Calculations with PBEsol in the unnamed plane-wave code are used to find a strain along [001] under uniaxial stress for TiTaW (Imma). At that setting, the density should equal 13.842 g/cm³ within 0.009 g/cm³. Runs are possible at -3.6, -2.4, -1.2 and 0 %, and at no other setting.

At 0 %, the starting point, the value is 13.727 g/cm³.

The current value is too low. We recall that stretching a crystal usually lowers its density. This points to -2.4 % as the next setting, and the calculation gives 13.822 g/cm³.

The direction was correct, yet the target was not reached. We continue to -3.6 %. The result is 13.867 g/cm³.

No available setting meets the target. The results for -3.6 % and -2.4 % enclose 13.842 g/cm³, yet both fall outside the tolerance. Of these, -2.4 % comes nearest, with 13.822 g/cm³. Linear interpolation places the target at about -2.9 %.